**Matching a wanted density of states near the Fermi level across crystals of space group I4/m**

The task is to find, among 8 crystals of space group I4/m, a crystal whose density of states near the Fermi level is 0.08 states/eV per atom within 0.02 states/eV per atom. Each candidate is calculated in turn with PBEsol, using VASP 6.6.1. All calculations start from structures that had been relaxed with PBE.

For all candidates, the mean atomic mass is known in advance:

| candidate | mean atomic mass (u) |
|---|---|
| Sc5PN4 | 31.18 |
| Ca2VSbO6 | 34.89 |
| Sr2ZrRuO6 | 46.35 |
| CrAu4 | 167.98 |
| Sr2TiRuO6 | 42.02 |
| Li4NbO4 | 20.52 |
| Sr2ZrNbO6 | 45.54 |
| Nb5Sb4 | 105.73 |

Earlier results for crystals of space group I4/m show that those with a higher mean atomic mass mostly have a higher density of states near the Fermi level. This guides the choice of the next candidate.

1. First comes Ca2VSbO6, whose density of states near the Fermi level is 0.49 states/eV per atom.
2. Above the target: the next choice is Li4NbO4, with a lower mean atomic mass of 20.52 u, giving 0.03 states/eV per atom.
3. From a straight line through the two latest results, the target lies at a mean atomic mass of roughly 22.08 u. We take Sc5PN4, with 31.18 u, and obtain 0.07 states/eV per atom.

This crystal is the one sought, and the search ends.